The biaxial strain in the (0001) plane at which NiTe2 (CdI2 type) has a mean nearest-neighbour distance of 2.5961 Å (tolerance 0.0020 Å) is determined from a series of PBE+D3(BJ) calculations with VASP 6.6.1. Calculations are available only at -2, -1, 0, +1 and +2 %.

An initial calculation at 0 % gives 2.5757 Å. The result is too low. The next setting, +1 %, was taken on the side indicated by the fact that stretching a crystal usually moves its atoms apart. It gave 2.5864 Å. The straight line through the previous two results meets the target at roughly +1.9 %, so the next run is at +2 %, the closest setting available. It gives 2.5974 Å. This meets the target within the tolerance. No further runs were made.